For ZrSe2 (CdI2 type), the share of Zr replaced by Pt is changed until the volume per atom is 22.2 Å³, within 0.2 Å³. All runs are done with PBE+D3(BJ) in the unnamed code. Only the values 0, 25, 50, 75 and 100 % can be sampled in the calculations.

At 25 %, the first run gives 23.3 Å³.

Too high so far. To find the direction, a second run is made at 75 %, giving 21.4 Å³.

A straight line through the last two runs reaches the target at about 54 %. The nearest available setting is 50 %, which gives 22.2 Å³.

This result lies close enough to the target of 22.2 Å³. The search stops after three runs.